Sought is the biaxial strain in the (001) plane at which IrWO5 (Amm2) has a density of 8.442 g/cm³ (within 0.020 g/cm³). Calculations with r2SCAN in VASP 6.6.1 are used for this. The runs are restricted to -1.6, -0.8, 0, +0.8 and +1.6 %.

At +0.8 %, a value of 8.120 g/cm³ is found in the first run. Because stretching a crystal usually lowers its density, a value that is too low indicates on which side the next setting should lie. The setting -0.8 % was taken and yielded 8.331 g/cm³.

The linear estimate from the last two runs is about -1.64 %. At -1.6 %, the closest setting available, 8.437 g/cm³ is obtained. The result lies close enough to the target, and no further runs are needed. In total, three runs were made.